The task is to find, among 11 crystals that contain palladium, one with a maximum zone-centre phonon frequency without LO shift of 291 cm⁻¹, within 5 cm⁻¹. Candidates are calculated one by one with EAM in LAMMPS 22 Jul 2025.

From earlier calculations, the mean nearest-neighbour distance is known for every candidate. It is listed below.

| candidate | mean nearest-neighbour distance (Å) |
|---|---|
| Fe6CoPd (Amm2) | 2.47 |
| Fe3Co2Pd5 (C2/m) | 2.64 |
| FePd2Pt (Pmmm) | 2.65 |
| Fe2Co3Pd3 (P4mm) | 2.53 |
| CoNiPd2 (P-6m2) | 2.65 |
| Fe7PdPt8 (Cmmm) | 2.60 |
| AgAuPd2 (Heusler) | 2.75 |
| Au5Pd3 (P4mm) | 2.81 |
| CoNi2Pd (P-6m2) | 2.52 |
| NiPdPt (P3m1) | 2.60 |
| Fe4Pd (R-3m) | 2.47 |

Earlier data on crystals that contain palladium help here. Those with a larger mean nearest-neighbour distance tend to have a lower maximum zone-centre phonon frequency without LO shift. So the mean nearest-neighbour distance points to the next candidate.

FePd2Pt is calculated first. It gives 235 cm⁻¹. The result is below the target. So the next pick is CoNi2Pd, with a smaller mean nearest-neighbour distance of 2.52 Å. It gives 293 cm⁻¹. This crystal matches the target 291 cm⁻¹. The search stops after two runs.